Which of the crystals that contain indium has the wanted formation energy

Which of 13 crystals that contain indium has a formation energy of −1.5282 eV/atom, within 0.0700 eV/atom? We calculate the formation energy for one candidate at a time, using PET-OMAD-S+D3(BJ) in UPET.

For each candidate, the volume per atom is already known from earlier calculations. The table shows these values.

```
candidate   structure  volume per atom (Å³)
In6SbAs2P3       P31m                  26.9
Y2Sc4InN7        I4mm                  12.0
Sc4AlInN6        C2/m                  10.7
GaIn2N3          Imm2                  13.8
Al2GaInSb4         P1                  29.2
GaIn3As4         P3m1                  26.0
Al2InSb2As      I-4m2                  27.6
AlIn5N6          P3m1                  14.4
Sc5In3N8         P3m1                  13.4
AlGaInP3           P1                  21.3
InSb         wurtzite                  33.3
In2Cu2SeS3         C2                  20.9
GaInN2           R-3m                  10.8
```

The choice was guided by earlier results for crystals that contain indium. In that group, those with a larger volume per atom mostly have a higher formation energy.

The search begins with Y2Sc4InN7. Its formation energy is −1.7839 eV/atom.

Since the result is too low, we look for a larger volume per atom. AlIn5N6 has 14.4 Å³. Its result is −0.2570 eV/atom.

The last two results give a linear estimate of about 12.4 Å³ for the volume per atom. Among those left, Sc5In3N8 is nearest, at 13.4 Å³. It gives −1.2437 eV/atom.

At this point no candidate is left to try in the expected range. The search rule and the earlier results put the volume per atom of the wanted crystal between 12.0 Å³ and 13.4 Å³. The closest we found was Y2Sc4InN7, at −1.7839 eV/atom. The search ends without a crystal that fits.